The aim is to find the strain along [111] under uniaxial stress at which the density of ErAuSn (half-Heusler) reaches 10.76 g/cm³, within 0.01 g/cm³. Calculations with PBEsol in VASP 6.6.1 answer this. The available runs cover the settings -2, -1, 0, +1 and +2 %. No other setting can be run.

At −2 %, the result is 10.95 g/cm³.

The value obtained so far was too high. It is known that stretching a crystal usually lowers its density. The next run therefore used −1 %, on the side this points to. It gave 10.89 g/cm³.

A straight line through the last two runs reaches the target at about +1.2 %. The nearest available setting is +1 %, which gives 10.83 g/cm³.

The last step went the right way but not far enough. The next run is at +2 %, further on. It gives 10.76 g/cm³.

This result lies within the tolerance, so the search ends here.